# In2B2AsP3 (Pmm2): finding the biaxial strain in the (100) plane that gives a chosen density

I looked for the biaxial strain in the (100) plane at which the density of In2B2AsP3 (Pmm2) hits 4.709 g/cm³ (tolerance 0.006 g/cm³), using PET-OMat-S in UPET 0.3.1. Runs are only available at -1.5, -0.75, 0, +0.75 and +1.5 %.

A first run at 0 % gives 4.654 g/cm³. The value is too low, and since stretching a crystal usually lowers its density, the next run uses -0.75 %. It gives 4.679 g/cm³. A straight line through the last two runs reaches the target at about -1.65 %. The nearest available setting is -1.5 %, which gives 4.713 g/cm³. That meets the target of 4.709 g/cm³ within the tolerance, so no further runs are needed.

The runs described above, in order:

| strain (%) | density (g/cm³) |
|---|---|
| 0 | 4.654 |
| -0.75 | 4.679 |
| -1.5 | 4.713 |